This section asks one question. What thickness of a film with (11-20) faces gives HgCdTe2 (P3m1) a band gap of 1.216 eV, within 0.060 eV? Runs with PBEsol in GPAW with local orbitals settle it. The geometries come from an earlier relaxation with r2SCAN. The calculations can be done at 4.6, 6.9, 9.2 and 11.5 Å only.

At 11.5 Å, the first run yields 0.945 eV.

The search started from an extreme setting. That run gave a value that was too low. All remaining settings therefore lie on one side. The next choice was 9.2 Å, which gave 1.183 eV.

This matches the target within the tolerance, so the search ends after two runs.